Finding the pressure that gives AgInTe2 (I-42d) a chosen change in volume per atom

Calculations with rMS-RPBEl in VASP are used to find out at which pressure the change in volume per atom of AgInTe2 (I-42d) equals -2.33 %, within 0.20 %. Only the following settings are available for runs: 0.5, 1, 1.5 and 2 GPa.

The first run, at 0.5 GPa, gives -1.28 %. The result at the extreme setting exceeds the target, which leaves settings on a single side. Of these, 1.5 GPa is the next to run, and it returns -3.55 %.

The linear estimate from the last two runs is about 0.96 GPa. The nearest setting we can use is 1 GPa, and it yields -2.46 %. Since this is within the tolerance, the search is finished after three runs.

Here is the full list of runs from this exercise, kept in the order of calculation.

```
pressure (GPa)  change in volume (%)
0.5                            -1.28
1.5                            -3.55
1                              -2.46
```